Our task is to find the thickness of a film with (010) faces for which the band gap of Cd4Se3S (Cm) comes to 1.61 eV, allowing a deviation of 0.04 eV. The calculations are done with PBE in SIESTA 5.4.2. The available settings are 4.3, 6.5, 8.7 and 10.8 Å. Any answer therefore has to be one of these values.

At 6.5 Å, the starting point, the calculation yields 1.96 eV.

This is too high, and a single run does not tell us which way to go. So we make a second run, at 8.7 Å, which gives 1.76 eV.

The last step went the right way, but not far enough, so we go further, to 10.8 Å. This gives 1.59 eV.

This result meets the target within the tolerance, so we stopped the search at this point.